The question now is at which strain along [0001] under uniaxial stress the volume per atom of SnGeSiC (P3m1) reaches 18.881 Å³, to within 0.020 Å³. I answer it with MACE-MPA-0 calculations in MACE 0.3.16. For this question I work with the settings 0, +1.2, +2.4 and +3.6 % only, because those are the ones at which a run can be done.

I begin at 0 %, which gives 18.696 Å³. I have a value that is too low. Because stretching a crystal usually gives it more volume, the next setting to try is +2.4 %, and it yields 18.928 Å³. The target lies between the results at 0 % and +2.4 %, so I try +1.2 %, which lies between the two. It gives 18.806 Å³. I end the search without a match. Settings +1.2 % and +2.4 % bracket 18.881 Å³, yet both miss it by more than the tolerance. I report +2.4 %, the closer one, with 18.928 Å³, and note that linear interpolation puts the target near +1.9 %.